The mean nearest-neighbour distance of BaCaTi2O6 (P4/mmm) depends on the biaxial strain in the (001) plane. Target: 2.0984 Å, tolerance 0.0006 Å. Each run is a PET-MAD-S 1.6+D3(BJ) calculation in UPET. The run grid is fixed at 0, +0.5, +1 and +1.5 %. Points between these settings cannot be run.

Start at 0 %. Result: 2.0950 Å.

It is known that stretching a crystal usually moves its atoms apart. The value is too low, so +0.5 % is the next setting. It gives 2.0986 Å.

This falls within the tolerance, and the search is done.

Interpolated estimate for exactly 2.0984 Å: about +0.472 %.